We search 13 crystals of four elements for a crystal with a longitudinal speed of sound of 4.591 km/s, accepting deviations up to 0.100 km/s. Each candidate is calculated separately with SevenNet-l3i5 in SevenNet 0.13.0. The following table lists the mean atomic mass of each candidate, which is already known.

| candidate | structure | mean atomic mass (u) |
|---|---|---|
| TaNb2Ru2W | P4mm | 125 |
| ZrTi2VN4 | C2/m | 37 |
| Ta3Mo3C2N | P3 | 97 |
| BaSrIN | R3m | 91 |
| Zr3HfNbN5 | Imm2 | 62 |
| Y2ZrHfO7 | Imma | 51 |
| Ba2NbRuO6 | P4/mmm | 56 |
| Hf3Al2W3C4 | P3m1 | 99 |
| Al2Ga3InP6 | Pm | 47 |
| Zr2CoNi3Si4 | C222 | 53 |
| Ba2SrNb3O9 | P4/mmm | 52 |
| Lu2ScAlO6 | R3 | 52 |
| YScInN3 | Imm2 | 48 |

Among crystals of four elements, a higher mean atomic mass has in earlier results mostly gone together with a lower longitudinal speed of sound. The search uses this to decide which candidate to try. The calculation for Y2ZrHfO7, the first candidate, yields 6.723 km/s. The result is above the target, so we continue with Ta3Mo3C2N, a candidate with a higher mean atomic mass (97 u), and obtain 5.427 km/s. This is too high, so the next candidate should have a higher mean atomic mass. We choose TaNb2Ru2W, whose mean atomic mass is 125 u, and obtain 4.347 km/s. The result is below the target, so we continue with Hf3Al2W3C4, a candidate with a lower mean atomic mass (99 u), and obtain 4.397 km/s. With the target set at 4.591 km/s, the computed values and the rule behind the search indicate that the crystal sought should have a mean atomic mass somewhere between 97 u and 99 u. None of the untried candidates lies in that range, so the search ends after four runs. The result that came nearest was 4.397 km/s, obtained for Hf3Al2W3C4.